Which of 16 crystals of space group P-4m2 has a density of 12.0 g/cm³, within 0.1 g/cm³? We calculate the density for one candidate at a time. Each run uses PBE in VASP 6.6.1.

The mean atomic mass is already known for each candidate. The table lists it.

```
candidate  mean atomic mass (u)
Mg3TeSe2                  59.74
Cd4SeS3                   78.10
Sb2Se3                    96.09
Mg5CdSe6                  58.98
Ga3AsP2                   57.67
Zn5CdTe6                 100.41
Si                        28.09
AsTe2                    110.04
GaInAs2                   83.60
Ga4PN3                    43.99
Be3CdTe4                  81.23
Al2GaN3                   27.62
Hf3WSi2                  129.25
ZrH5                      16.04
Al3InAs4                  61.93
BSi2N                     20.25
```

We know something about crystals of space group P-4m2 from earlier results. Their mean atomic mass and density mostly rise together. So a candidate with a higher mean atomic mass likely has a higher density. We start with Ga4PN3. The result is 5.3 g/cm³. Too low. We move to a higher mean atomic mass and choose Hf3WSi2 (129.25 u). The result is 11.9 g/cm³. The result is close enough to the target. This crystal is the answer.